Li3P (P6_3/mmc): solving for the pressure that yields a given lattice parameter c

Goal of this workflow: a lattice parameter c of 6.97 Å (within 0.03 Å) for Li3P (P6_3/mmc), reached by adjusting the pressure. Each run is an LDA calculation in ABINIT. The set of settings that can be run is fixed to 0, 3, 6, 9 and 12 GPa.

The first run, at 6 GPa, gives 7.10 Å.
We know that pressure usually shortens the lattice parameters. With the current value too high, the workflow steps to 9 GPa and obtains 6.99 Å.
That is close enough to 6.97 Å, and the search ends after two runs.